# How to find the pressure that gives Ba2ScCu3O7 (Pmmm) a wanted lattice parameter b

At which pressure does the lattice parameter b of Ba2ScCu3O7 (Pmmm) reach 3.808 Å, within 0.002 Å? We answer this with calculations using r2SCAN in the unnamed plane-wave code. Runs are available at 0, 2, 4 and 8 GPa and at no other settings.

To begin, we try 0 GPa. The result is 3.828 Å.

It helps to recall that pressure usually shortens the lattice parameters. With the value too high, this points us toward 2 GPa, which gives 3.817 Å.

Drawing a straight line through the last two results, we expect the target near 3.6 GPa. We run at 4 GPa, the closest setting we can use, and get 3.807 Å.

That result is close enough to 3.808 Å, and we can stop.